Goal of this workflow: a mean nearest-neighbour distance of 2.9240 Å (within 0.0060 Å) for SrS (rock salt), reached by adjusting the pressure. Each run is a PBEsol calculation in VASP. Only the following settings are available for runs: 0, 2, 4, 6 and 8 GPa.

The first run, at 0 GPa, gives 2.9882 Å. The current result is too high. It is known that pressure usually brings the atoms closer together, so the search continues with 2 GPa. This gives 2.9537 Å. From the last two runs, a linear estimate lands at about 3.7 GPa. The closest setting we have is 4 GPa. There the value is 2.9240 Å. This is within the tolerance of the target, so the search stops here.